**Finding the biaxial strain in the (001) plane at which NaAlSi (P4/nmm) reaches a given volume per atom**

The task is to find the biaxial strain in the (001) plane at which NaAlSi (P4/nmm) has a volume per atom of 21.320 Å³, within 0.060 Å³, using PET-OMat-S in UPET. Calculations are available only at the following settings: -2, -1, 0, +1 and +2 %.

At 0 %, the first run yields 21.001 Å³.

The result is too low, and because stretching a crystal usually gives it more volume, the next setting is +2 %. It yields 21.587 Å³.

The last two runs, joined by a straight line, meet the target at about +1.1 %. The run at +1 %, the nearest available, gives 21.301 Å³.

The result meets the target of 21.320 Å³ within the tolerance, so no further run is needed. The search took three runs.